### A screen of crystals of space group P2/m that contain oxygen by shear modulus

Which of 12 crystals of space group P2/m that contain oxygen has a shear modulus of 126.7 GPa, within 3.0 GPa? The shear modulus is calculated for one candidate at a time, with rigid-ion Morse in LAMMPS 22 Jul 2025. The mean nearest-neighbour distance of each candidate is known from earlier calculations and is listed below.

```json
[
  {"candidate": "Zr3GeO8", "mean nearest-neighbour distance (Å)": 2.0078},
  {"candidate": "SiGeSn2O8", "mean nearest-neighbour distance (Å)": 1.8766},
  {"candidate": "GeSn3O8", "mean nearest-neighbour distance (Å)": 1.9797},
  {"candidate": "SiGe3O8", "mean nearest-neighbour distance (Å)": 1.8598},
  {"candidate": "Si2GeSnO8", "mean nearest-neighbour distance (Å)": 1.8266},
  {"candidate": "Li2CoGeO4", "mean nearest-neighbour distance (Å)": 1.9639},
  {"candidate": "Si3GeO8", "mean nearest-neighbour distance (Å)": 1.8255},
  {"candidate": "Zr2GeSnO8", "mean nearest-neighbour distance (Å)": 1.9878},
  {"candidate": "Mg4SiSnO8", "mean nearest-neighbour distance (Å)": 1.9322},
  {"candidate": "SiSn3O8", "mean nearest-neighbour distance (Å)": 1.9401},
  {"candidate": "SiGe2SnO8", "mean nearest-neighbour distance (Å)": 1.8573},
  {"candidate": "TiSi3O8", "mean nearest-neighbour distance (Å)": 1.8176}
]
```

Earlier results for crystals of space group P2/m that contain oxygen show that those with a larger mean nearest-neighbour distance mostly have a lower shear modulus. This guides the choice of candidates. We start with Zr2GeSnO8, which gives 122.2 GPa. Too low. A smaller mean nearest-neighbour distance should help, so GeSn3O8 (1.9797 Å) comes next and yields 123.3 GPa. The value falls short of the target, so the next choice is Li2CoGeO4, whose mean nearest-neighbour distance is smaller at 1.9639 Å. Its result is 69.0 GPa. Against expectation, Li2CoGeO4 gives a value further from the target, so the mean nearest-neighbour distance is only part of the picture. The search continues. Since the value is too low, we turn to TiSi3O8, with a smaller mean nearest-neighbour distance of 1.8176 Å. The result is 130.7 GPa. A linear estimate from the last two results places the target near a mean nearest-neighbour distance of 1.8271 Å. The closest remaining candidate is Si2GeSnO8 (1.8266 Å), which yields 125.5 GPa. That matches the target of 126.7 GPa, so this is the crystal that was sought.